Below, 13 silicon-doped crystals are examined one at a time until one has a substitution energy within 0.200 eV of 3.079 eV. Each substitution energy is calculated with PBE in VASP 6.6.1.

Earlier calculations give the change in volume per atom for every candidate, as shown in the following table.

| candidate | crystal structure | defect | change in volume (%) |
|---|---|---|---|
| AlGa4InSb6 | P3m1 | Si-doped, cell of 36 atoms | 0.230 |
| Nb3Ga | Pm-3n | Si-doped, cell of 32 atoms | −0.433 |
| GaInCu2O4 | P-3m1 | Si-doped, cell of 32 atoms | −0.375 |
| Al2GaP3 | P3m1 | Si-doped, cell of 24 atoms | −1.081 |
| CdPt5As | P4/mmm | Si-doped, cell of 28 atoms | −0.770 |
| AlGa2PN2 | Cm | Si-doped, cell of 24 atoms | 2.932 |
| HfC | rock salt | Si-doped, cell of 54 atoms | 1.752 |
| ZnAl | R-3m | Si-doped, cell of 32 atoms | −0.248 |
| Li2Mg3As2S | P4/mmm | Si-doped, cell of 32 atoms | 0.159 |
| B6P | R-3m | Si-doped, cell of 28 atoms | 4.159 |
| BP | wurtzite | Si-doped, cell of 36 atoms | 0.322 |
| BPO4 | I-4 | Si-doped, cell of 30 atoms | 2.930 |
| AlGa2AsP2 | P3m1 | Si-doped, cell of 24 atoms | 0.970 |

Among silicon-doped crystals, a larger change in volume per atom has mostly gone with a higher substitution energy in earlier results. We use this to pick the next candidate. Starting with Si-doped Al2GaP3, we obtain 1.756 eV. Since the value falls short of the target, Si-doped BP was taken next because of its larger change in volume per atom of 0.322 %. The result is 1.595 eV. Contrary to the rule of thumb, Si-doped BP takes us further from the target. The change in volume per atom clearly does not decide everything, and we carry on. Since the value falls short of the target, Si-doped HfC was taken next because of its larger change in volume per atom of 1.752 %. The result is 3.061 eV. This is the crystal we were looking for, and the search ends here.